# Search over biaxial strain in the (100) plane for the minimum direct gap of Ba2TiSnO6 (P4/mmm)

The biaxial strain in the (100) plane giving Ba2TiSnO6 (P4/mmm) a minimum direct gap of 2.63 eV (within 0.02 eV) is sought. Each run uses PBEsol in Quantum ESPRESSO 7.5. Runs are available only at -1, 0, +1 and +2 %.

The first calculation, at 0 %, gives 2.93 eV. Too high. One run does not show the direction, so a second run at +1 %: 2.80 eV. A line through the last two results gives about +2.3 %. Nearest setting is +2 %, result 2.63 eV. This is within the tolerance around the target of 2.63 eV, so the search ends here after three runs.